Given 11 crystals of space group Cmmm, we look for one whose shear modulus equals 65 GPa within 4 GPa, calculating candidates one by one with PET-OMAD-S in UPET 0.3.1.

The table lists the volume per atom of every candidate, taken from earlier calculations.

| candidate | volume per atom (Å³) |
|---|---|
| WMoO5 | 17.49 |
| ScZrNi4Si4 | 13.48 |
| SrHfCu8Ge2 | 14.50 |
| ZrNb7N8 | 10.64 |
| Ta5WC6 | 10.83 |
| W2MoS9 | 26.99 |
| Hf4C3O | 12.06 |
| Ti2TaMo3 | 15.71 |
| TiTa2NbRu4 | 15.13 |
| NbBiO4 | 14.05 |
| VWO4 | 10.27 |

Earlier results for crystals of space group Cmmm show that those with a larger volume per atom mostly have a lower shear modulus. This guides the choice of the next candidate. A first calculation, for SrHfCu8Ge2, yields a shear modulus of 49 GPa. This is too low, so a crystal with a smaller volume per atom is tried next: ScZrNi4Si4, whose volume per atom is 13.48 Å³. It gives 64 GPa. This is the required crystal. The search took two runs.